One of 8 crystals that contain oxygen is wanted with a band gap of 1.68 eV, within 0.10 eV. Candidates are calculated one at a time with HSE06+D3(BJ), using the unnamed code. These calculations started from structures already relaxed with PBEsol. The mean atomic mass of all candidates is already available and is shown below.

| candidate | structure | mean atomic mass (u) |
|---|---|---|
| Cu3AgO2 | R-3m | 55 |
| ZnSiO3 | Cm | 28 |
| Mg2CdHg3O6 | R3 | 72 |
| LiNbO3 | R3c | 30 |
| MgSnO3 | R-3 | 38 |
| Li2TaNbO6 | R3 | 38 |
| Hf2WMoO10 | Pm | 57 |
| LiTaO3 | R-3c | 47 |

Earlier results for crystals that contain oxygen offer a useful guide: among them, a higher mean atomic mass mostly goes with a smaller band gap. That pattern shapes the choice of which candidate to try.

For MgSnO3, the first crystal tried, the result is 4.45 eV.

The value lies above the target. A higher mean atomic mass is needed, and Hf2WMoO10, with 57 u, gives 1.64 eV.

This result is close enough to the target of 1.68 eV, which makes this crystal the one sought.